The biaxial strain in the (001) plane at which TaNb2B2 (P4/mbm) attains a prescribed volume per atom

Calculations with r2SCAN in VASP 6.6.1 are used to find the biaxial strain in the (001) plane at which the volume per atom of TaNb2B2 (P4/mbm) matches 12.9 Å³, with a tolerance of 0.1 Å³. Runs were possible at 0, +1.5, +3 and +4.5 % only, and the discussion below is confined to these settings.

At +3 %, the initial calculation yields a value of 13.2 Å³. At +1.5 %, the calculation gives 12.9 Å³. This setting was selected because the preceding value was too high and because stretching a crystal usually gives it more volume. As this value is within the tolerance of the target, the search is concluded, having required two runs in total.